Among 16 crystals of four elements, which one has a minimum direct gap of 0.48 eV, within 0.10 eV? We calculate the minimum direct gap one candidate at a time with LDA in GPAW. The geometries used here come from an earlier relaxation with r2SCAN.

The table below gives the mean atomic mass, which we already have for each candidate.

```
candidate           mean atomic mass (u)
ZrHf2SiO8 (Pm)                        50
BeCd2SeS2 (Imm2)                      63
AlGaIn2O6 (Cm)                        42
ScTaPb2O6 (P4/mmm)                    74
Na2MgC2O6 (R-3)                       17
Sc3AlInN5 (Imm2)                      35
CaHfAl2O6 (P4/mmm)                    37
KYMgH6 (P3m1)                         18
AlGa3SbAs3 (Pmm2)                     73
Ba2ZrPbO6 (I4/m)                      67
Ba2TlPCl2 (P-6m2)                     97
Hf2TiSiO8 (Pm)                        47
Zn2CdSeS2 (Cmc2_1)                    64
Sr2ScNbO6 (Fm-3m)                     41
KAs4ClO6 (P6/mmm)                     39
ZnBeSn2As4 (I-4)                      76
```

So, going by earlier results for crystals of four elements, a higher mean atomic mass mostly means a smaller minimum direct gap, and that is how the candidate is chosen.

The first candidate is ZrHf2SiO8, with a minimum direct gap of 2.59 eV. The result is too high, so a crystal with a higher mean atomic mass comes next: Ba2TlPCl2, with a mean atomic mass of 97 u. It gives 0.52 eV. So the search stops here, since this crystal is the one we were after, found after two runs.